## Finding the biaxial strain in the (001) plane that gives Sc3AlN4 (P2_1/m) a chosen density

This section determines the biaxial strain in the (001) plane that brings the density of Sc3AlN4 (P2_1/m) to 4.491 g/cm³ within 0.010 g/cm³. The calculations use r2SCAN in VASP 6.6.1. Our calculations admit no settings other than -3.6, -2.4, -1.2 and 0 %.

A first calculation at -1.2 % returns 4.315 g/cm³. The value so far is too low. Since stretching a crystal usually lowers its density, the next run moves to -3.6 %, which gives 4.489 g/cm³. Here the result reaches the target of 4.491 g/cm³ within the tolerance, and the search ends.